At which isotropic strain does the shortest interatomic distance of Ru (hcp) come to 2.694 Å, within 0.007 Å? The question was answered with r2SCAN calculations carried out in the unnamed plane-wave code. Runs are available at 0, +0.77, +1.72 and +5.56 % and at no other settings, which means the setting in question can only be one of these.

At +5.56 %, the first value obtained is 2.790 Å. It is known that stretching the lattice lengthens the bonds. With the current value too high, this pointed the search toward +1.72 %, and the run there gave 2.689 Å. Since the value is within the tolerance, the search ends at this run, having used two runs in total. Between the runs, a value of exactly 2.694 Å would correspond to about +1.910 %.